We look for a crystal with a density of 6.3 g/cm³, within 0.1 g/cm³, among 11 crystals that contain oxygen, calculating one candidate after another with PBEsol+U in Quantum ESPRESSO.

For every candidate, the mean atomic mass is known in advance:

```
candidate,mean atomic mass (u)
TiSiO4 (I-4m2),23.3
BaMgHfTiO6 (F-43m),48.4
MgZnO2 (P3m1),30.4
GeO2 (P3_121),34.9
ScZnGaO4 (R3m),34.9
ScIn2Cu3O6 (P-3m1),46.8
ScAuO2 (R-3m),68.5
SrYTaZnO6 (F-43m),51.9
BaTiO3 (P4mm),46.6
MgZn3O4 (Pmm2),35.6
LiNiClO6 (P312),21.9
```

Earlier results for crystals that contain oxygen show that those with a higher mean atomic mass mostly have a higher density as well, which helps to guide the choice. The first candidate is GeO2, with a density of 4.3 g/cm³. Since the value is below the target, a crystal with a higher mean atomic mass comes next. SrYTaZnO6, whose mean atomic mass is 51.9 u, yields 7.0 g/cm³. A linear estimate from the two latest results places the target at about 47.5 u in mean atomic mass. ScIn2Cu3O6, at 46.8 u, is the closest remaining candidate, giving 5.9 g/cm³. A straight line through the last two results puts the target at a mean atomic mass of about 48.7 u. The nearest of the remaining candidates is BaMgHfTiO6, at 48.4 u, and it gives 6.3 g/cm³. With that result, the search has found its crystal, after four runs.